The question was which of these 13 point defects in crystals that contain sulfur has a change in volume per atom of 0.431 %, give or take 0.070 %. I ran the candidates one by one with MACE-MPA-0 in MACE. These are the distances to the site's neighbours from earlier calculations, one per candidate.

```
candidate    crystal structure                      defect  mean distance to neighbours (Å)
Zn5Cd2Se2S5                R3m  Cl-doped, cell of 42 atoms                           2.6901
ZnS                     P6_3mc                     12.5% P                           2.3724
Zn4SeS3                  P-43m  Fe-doped, cell of 32 atoms                           2.3620
Nb2CS                 P6_3/mmc   N-doped, cell of 32 atoms                           2.2126
Zn5CdS6                    R3m                      20% Al                           2.3782
SnS2                     Fd-3m                      25% Fe                           2.2946
TlBS3                   P2_1/c                      25% Si                           3.3078
AlAgHg2S4                I-42m  Cd-doped, cell of 40 atoms                           2.6056
CdSnS3                     R32  Sb-doped, cell of 30 atoms                           2.6493
CdHgS2                     R3m  Se-doped, cell of 28 atoms                           2.6840
SrLi4S2Br2              P4/mmm  Ag-doped, cell of 36 atoms                           2.3991
Al2CdS4                 spinel   P-doped, cell of 28 atoms                           2.3874
Zn6SeS5                   P3m1  Br-doped, cell of 48 atoms                           2.6578
```

Earlier results for point defects in crystals that contain sulfur show that those with a larger distance to the site's neighbours mostly have a larger change in volume per atom. I used that to pick the next candidate. I started with ZnS with 12.5% P, which gave 0.194 %. That is too low, so I picked a crystal with a larger distance to the site's neighbours: Ag-doped SrLi4S2Br2, at 2.3991 Å. It gave 0.419 %. This one fits, so I stopped here.